Among 14 crystals of space group Fm-3m, the workflow searches for one with an elastic constant C12 of 141.5 GPa within 5.0 GPa. The elastic constant C12 is obtained from SevenNet-l3i5 calculations in SevenNet 0.13.0, one candidate at a time. The following table gives the volume per atom of the candidates, as obtained in earlier calculations.

<table>
<tr><th>candidate</th><th>volume per atom (Å³)</th></tr>
<tr><td>Ca3Ga</td><td>30.010</td></tr>
<tr><td>K2WCl6</td><td>28.363</td></tr>
<tr><td>Ca2NbAlO6</td><td>11.689</td></tr>
<tr><td>Cs2LiAlH6</td><td>15.151</td></tr>
<tr><td>Ti2GeSnO6</td><td>11.993</td></tr>
<tr><td>Mn6NiIrN2</td><td>11.552</td></tr>
<tr><td>HfTaF6</td><td>18.205</td></tr>
<tr><td>Sr2NbAlO6</td><td>12.237</td></tr>
<tr><td>Ba2RuSnO6</td><td>14.161</td></tr>
<tr><td>LaAl2BiO6</td><td>10.998</td></tr>
<tr><td>SrHf2CdO6</td><td>14.005</td></tr>
<tr><td>Rb2WCl6</td><td>30.178</td></tr>
<tr><td>Cs2WCl6</td><td>32.900</td></tr>
<tr><td>RbKMg2F6</td><td>13.707</td></tr>
</table>

In earlier results for crystals of space group Fm-3m, the elastic constant C12 mostly falls as the volume per atom rises, so that a larger volume per atom goes with a lower elastic constant C12. The candidates are chosen accordingly.

The search begins with Rb2WCl6, which gives 9.4 GPa. To bring the value up, the next candidate should have a smaller volume per atom. The choice is LaAl2BiO6, at 10.998 Å³, which gives 140.5 GPa. This crystal is the one that was looked for, so the search ends here.